Which biaxial strain in the (010) plane gives PdSi (Pnma) a mean nearest-neighbour distance of 2.4737 Å, within 0.0010 Å? This is found by calculation, with PBE in SIESTA. Runs are possible only at 0, +0.8, +1.6 and +2.4 %.

The search begins at 0 %, which gives 2.4670 Å. So far the result is too low. It is known that stretching a crystal usually moves its atoms apart. The search therefore moves to +1.6 %, which gives 2.4834 Å.

On a linear estimate the target lies at about +0.65 %. The nearest setting that can be used is +0.8 %. It gives 2.4744 Å. The result is within the tolerance. The search is complete after three runs.